Search for the biaxial strain in the (0001) plane that brings the density of HgPbTe2 (R3m) to 7.30 g/cm³, within 0.01 g/cm³. The values are calculated with MACE-MPA-0+D3(BJ) in MACE. Only the following settings are available: 0, +1.2, +2.4 and +3.6 %.

The search begins at 0 %, with a result of 7.60 g/cm³. Because stretching a crystal usually lowers its density and the current value is too high, the next setting to try is +2.4 %. This yields 7.39 g/cm³. The last two runs define a straight line. It hits the target near +3.4 %. The run at +3.6 %, the nearest setting, gives 7.30 g/cm³. The tolerance is met. The search stops here.